I ran r2SCAN in the unnamed plane-wave code to find the biaxial strain in its plane at which Sc2TeSe2 (single layer) reaches a film height of 6.291 Å. The tolerance was 0.010 Å. The settings available to me are 0, +1.2, +2.4 and +3.6 %, and nothing in between.

At 0 %, the first result is 6.453 Å. My first run sat at the very end of the available settings. Its value came out too high. So the search can only move in one direction. I ran +1.2 % next. The result is 6.374 Å.

A linear estimate through the last two runs points to about +2.5 %. +2.4 % is the nearest setting available, and it gives 6.295 Å. That is within the tolerance, so the search stops here.